# Search over shear strain between [0001] and [1-100] for a target mean nearest-neighbour distance in IrRu (R-3m)

The shear strain between [0001] and [1-100] is sought at which IrRu (R-3m) has a mean nearest-neighbour distance of 2.693 Å (tolerance 0.001 Å). Runs are done with r2SCAN in GPAW. Calculations are restricted to the settings 0, +1.2, +2.4 and +3.6 %.

Run 1 at 0 %: 2.697 Å.
With +2.4 %, the next run gives 2.685 Å. This follows from the first run, which used the outermost setting and returned a value that was too high, so only one side of the range was left to search.
A straight line through the last two runs reaches the target at about +0.8 %. The nearest available setting, +1.2 %, gives 2.693 Å.
This agrees with the target within tolerance, which ends the search.

Below is the complete list of runs, in the order in which they were performed.

```json
[
  {"strain (%)": 0, "mean nearest-neighbour distance (Å)": 2.697},
  {"strain (%)": 2.4, "mean nearest-neighbour distance (Å)": 2.685},
  {"strain (%)": 1.2, "mean nearest-neighbour distance (Å)": 2.693}
]
```